Calculations with PBE in VASP are carried out at several values of the pressure until the maximum zone-centre phonon frequency without LO shift of Ni3Pd (Fm-3m) lies within 1 cm⁻¹ of 247 cm⁻¹. The settings open to calculation are restricted to 0, 2, 4 and 8 GPa.

The initial run is made at 0 GPa and gives 225 cm⁻¹. The search began at the end of the range. That first value was too low. So the remaining settings all lie on one side. Next comes 2 GPa, which gives 231 cm⁻¹. From the last two runs, a linear estimate puts the target at about 7.3 GPa. At 8 GPa, the nearest setting to this, the result is 247 cm⁻¹. With 247 cm⁻¹ at 8 GPa, the result is within tolerance, and the search ends after three runs.